**Searching crystals of space group Pnma that contain bromine for a chosen minimum direct gap**

Here we have 13 crystals of space group Pnma that contain bromine. We want one whose minimum direct gap is 4.5 eV, give or take 0.1 eV. The runs use r2SCAN in VASP, one candidate at a time.

The table shows the volume per atom for each candidate. These values come from earlier calculations.

| candidate | volume per atom (Å³) |
|---|---|
| CsSrBr3 | 39.281 |
| RbPbBr3 | 36.044 |
| CsBaBr3 | 41.776 |
| CsPbBr3 | 38.459 |
| Cs2ZnBr4 | 38.589 |
| BaBr2 | 34.501 |
| MgInBr3 | 29.337 |
| PbHBrO | 19.218 |
| TlPbBr3 | 33.858 |
| InCdBr3 | 30.935 |
| CaInBr3 | 33.735 |
| CsSnBr3 | 37.391 |
| Na2ZnBr4 | 29.456 |

Earlier results hold a useful hint for crystals of space group Pnma that contain bromine. Those with a larger volume per atom tend to have a larger minimum direct gap. So the volume per atom guides the search.

First we calculate CsSnBr3. Its minimum direct gap is 2.9 eV. Too low. We need a larger volume per atom, so we take CsBaBr3 (41.776 Å³). It gives 5.0 eV. A linear estimate through the two most recent results gives a volume per atom of about 40.732 Å³. Of the candidates still available, CsSrBr3 lies nearest at 39.281 Å³, and its result is 5.1 eV. Against the rule of thumb, CsSrBr3 takes us away from the target. The volume per atom is not the only factor. The search continues. Since the value lies above the target, we move to a smaller volume per atom and take CsPbBr3, at 38.459 Å³. It yields 3.4 eV. The result is too low. A crystal with a larger volume per atom should help. We choose Cs2ZnBr4, at 38.589 Å³, and get 4.5 eV. With this crystal the search is complete.